## Which of the crystals that contain lithium has the wanted refractive index?

In this exercise, the refractive index of 12 crystals that contain lithium is calculated one at a time with PBE in VASP until one comes within 0.03 of 2.23.

The table below lists the band gap of every candidate, taken from earlier calculations.

| candidate | structure | band gap (eV) |
|---|---|---|
| LiBC | P6_3/mmc | 0.8 |
| Li2ZrF6 | P-31m | 6.7 |
| Li7AgO4 | P-43m | 2.4 |
| Li6MoO6 | R-3 | 2.5 |
| CsLiI2 | P-3m1 | 3.5 |
| NaLiCl2 | P4/mmm | 5.4 |
| Li2BrCl | P4/mmm | 5.5 |
| Li4H3ClO3 | P2_1/m | 4.7 |
| Li2HfMoO6 | R3 | 2.5 |
| Li2TaAsO6 | P4/m | 0.6 |
| Na3LiF4 | Pm-3m | 6.4 |
| LiAlO2 | P3m1 | 2.0 |

To pick the next candidate, we use a trend seen in earlier results for crystals that contain lithium: a larger band gap mostly comes with a lower refractive index.

1. As a first candidate, Li2BrCl gives 1.78.
2. That is too low, so the next candidate should have a smaller band gap: CsLiI2, with 3.5 eV. It gives 1.84.
3. The result is too low, so the search moves to a smaller band gap. For LiAlO2, with 2.0 eV, the value is 1.75.
4. Contrary to the rule of thumb, the result for LiAlO2 lies further from the target, which shows that band gap is not all that matters. We carry on. Since the result is too low, we pick a crystal with a smaller band gap, namely Li2TaAsO6 (0.6 eV), and get 2.25.

The search among the candidates therefore ends with this crystal, whose result lies within the tolerance.